Our goal was a minimum direct gap of 2.49 eV, within 0.01 eV, for TiO2 (I4_1/amd). The question was which biaxial strain in the (001) plane gave this, and we found out by calculation with PBE in VASP. We restricted ourselves to -1.2, 0, +1.2 and +2.4 %, because no calculations could be carried out at any other setting.

We began with a run at +2.4 %, which gave 2.28 eV. We had started at one end of the range, and the result there was already too low. Because no setting lay further out on that side, the search could only continue in the other direction. The next run used 0 % and returned 2.40 eV. We drew a straight line through the last two results. It crossed the target at about -1.8 %, so we ran the nearest available setting, -1.2 %, and got 2.49 eV. That was close enough, and the search ended here.